Dependence of the density of ScAl2N3 (P3m1) on biaxial strain in the (0001) plane

Target: a density of 3.29 g/cm³ ± 0.01 g/cm³ for ScAl2N3 (P3m1). Parameter varied: biaxial strain in the (0001) plane. Method: revTPSS, VASP 6.6.1. The protocol allows calculations at -1, 0, +1 and +2 % and at no intermediate or further settings.

First setting: −1 %. Result: 3.34 g/cm³.

The current result is too high. It is known that stretching a crystal usually lowers its density, so the search moves to 0 %, where the value is 3.29 g/cm³. That lies within the tolerance, and no further runs are needed.